Which of 14 crystals that contain strontium has a maximum atomic spin moment of 2.8 μB, within 0.1 μB? The maximum atomic spin moment is calculated with PBE in CP2K, one candidate at a time. The geometries were not optimised in these calculations but taken from an earlier relaxation with PBEsol.

The table below lists the candidates together with their density of states near the Fermi level, as obtained in earlier calculations.

| candidate | DOS within 0.2 eV of the Fermi level (states/eV per atom) |
|---|---|
| SrMn2PbO6 (Fm-3m) | 0.186 |
| SrCaRuSnO6 (P4mm) | 0.437 |
| SrCo2P2 (I4/mmm) | 0.653 |
| Sr2ZrCrO6 (P4/mmm) | 0.384 |
| SrHfFe2O6 (R32) | 0.455 |
| Sr2VSnS6 (P-3m1) | 0.330 |
| Sr2ZrRuO6 (Amm2) | 0.470 |
| SrRuO3 (I4/mcm) | 1.069 |
| Sr2CuWO6 (Fm-3m) | 0.210 |
| SrRu2PbO6 (Fm-3m) | 1.073 |
| Sr2ZrVO6 (P4/mmm) | 0.287 |
| Sr2NbRuO6 (C2/m) | 0.315 |
| Sr2TiReO6 (Fm-3m) | 0.406 |
| Sr2VFeO6 (P4/mmm) | 0.249 |

In crystals that contain strontium, as earlier calculations show, a higher density of states near the Fermi level mostly coincides with a smaller maximum atomic spin moment. The search takes this tendency as its guide. The first calculation, for SrRu2PbO6, yields 0.0 μB. Too low, then. Moving to a lower density of states near the Fermi level leads to Sr2TiReO6 (0.406 states/eV per atom), for which the calculation returns 0.3 μB. The result falls short of the target, and the search turns to a lower density of states near the Fermi level. The choice is SrMn2PbO6, at 0.186 states/eV per atom, which yields 2.9 μB. This is the crystal the search was meant to find, and it took three runs to reach it.